The question is this. At which biaxial strain in its plane does the film height of NiO2 (single layer) reach 1.909 Å, within 0.008 Å? Calculations with WC in SIESTA will answer it. Only the settings -1.5, 0, +1.5 and +3 % can be computed. Values between them are not available.

The search starts at -1.5 %, which gives 1.930 Å.
The value from the first run is too high. That run used the outermost setting, so nothing lies further in that direction. We therefore turn to +1.5 %, and obtain 1.852 Å.
A linear estimate from the last two results points to about -0.7 %. We take the closest setting, 0 %, and obtain 1.891 Å.
The settings -1.5 % and 0 % are neighbours, and the target of 1.909 Å lies between their results. Neither result is within the tolerance. The closest is 0 %, with 1.891 Å. A straight line between the two results reaches the target at about -0.7 %.

The table gives every run from the steps above. Rows follow the order of calculation.

| strain (%) | height (Å) |
|---|---|
| -1.5 | 1.930 |
| 1.5 | 1.852 |
| 0 | 1.891 |